### A search for a wanted band gap among crystals of space group Cm

We search 10 crystals of space group Cm for one with a band gap of 0.75 eV. A deviation of up to 0.08 eV is accepted. Each candidate is calculated in turn with PBE in GPAW. The mean atomic mass of all candidates is already available. It is listed below.

| candidate | mean atomic mass (u) |
|---|---|
| Al3SbAs2 | 59 |
| YAlGa4N6 | 40 |
| FePtB | 87 |
| BaPbBiSbS6 | 87 |
| Ba2Sn2N3F3 | 61 |
| CdHgSn3Se5 | 106 |
| TiSiN2O | 24 |
| Al3BSb4 | 72 |
| Si2Sn2SO7 | 36 |
| Al5InSb6 | 82 |

For crystals of space group Cm, earlier results link mean atomic mass and band gap. When the mean atomic mass is higher, the band gap is mostly smaller. This guides the search. The first crystal tried is CdHgSn3Se5. The result is 0.00 eV. The result is too low. The search moves to a lower mean atomic mass. The next candidate is Al5InSb6, at 82 u. It yields 0.74 eV. This is within the tolerance of the target. This crystal is the one we were looking for.